Among 16 crystals of four elements, one with a minimum direct gap of 5.25 eV is sought, within 0.20 eV. The candidates are calculated one by one with PBEsol0 in VASP 6.6.1. The input structures had been relaxed with PBEsol. The mean atomic mass is already known for each candidate. It is listed below.

```
candidate    structure  mean atomic mass (u)
Al7As2P3N2          Cm                 32.83
NaLiNb2O6           R3                 31.17
Ca2TiPbO6       P4/mmm                 43.12
Cs2GeSnBr6      P4/mmm                 93.66
Sr2TiSnO6       P4/mmm                 43.78
YScGaN3           P3m1                 40.93
InAgSeS             Cc                 83.43
Sc2CdSnO6        P-6m2                 41.70
Mg2ZrTiO6           R3                 28.37
ScAl2GaN4        P-42m                 28.08
ScGaAsP            R3m                 55.14
Cd5HgTe3Se3         Cm                115.20
MgSc2SnO6        P-6m2                 32.89
Sr6TeCN2        P4/mmm                 69.33
ScAlIn2O6           R3                 39.76
ZrTi2Pb3O9          Cm                 63.50
```

Candidates are chosen with one trend in mind. In earlier results for crystals of four elements, those with a higher mean atomic mass mostly show a smaller minimum direct gap.

First, ScGaAsP is calculated. It gives 2.56 eV. The result is below the target. The next candidate should have a lower mean atomic mass. That is ScAl2GaN4, at 28.08 u, which gives 5.43 eV. This matches the target of 5.25 eV within the tolerance. The search ends with this crystal.